The target is a density of 10.37 g/cm³ for MgW (Cmmm), with a tolerance of 0.02 g/cm³. We vary the biaxial strain in the (010) plane and compute each setting with PBEsol in VASP 6.6.1. Runs are possible only at -3, -2, -1 and 0 %, and the search therefore stays within this set.

At -1 %, the first calculation yields 10.52 g/cm³.

The current value is too high. Since stretching a crystal usually lowers its density, the search moves to 0 %, which gives 10.38 g/cm³.

That meets the tolerance, so no further run is needed.